### Setting the mean nearest-neighbour distance of HfSnO4 (Cmmm) by varying the thickness of a film with (100) faces

We determine the thickness of a film with (100) faces at which HfSnO4 (Cmmm) has a mean nearest-neighbour distance of 2.0131 Å. The tolerance is 0.0020 Å. Calculations use CHGNet 0.3.0 as implemented in the chgnet package. Calculations are available only at 6.8, 10.2, 13.5 and 16.9 Å.

We start at 13.5 Å. This gives 2.0412 Å.
The result lies above the target. A second run at 16.9 Å is needed to find the direction. It yields 2.0538 Å.
The previous step increased the distance to the target. We therefore try 10.2 Å on the other side. The result is 2.0366 Å.
We are moving in the right direction. The step was too small, so we try 6.8 Å. The result is 2.0136 Å.
The search is complete after four runs, as this result lies within the tolerance.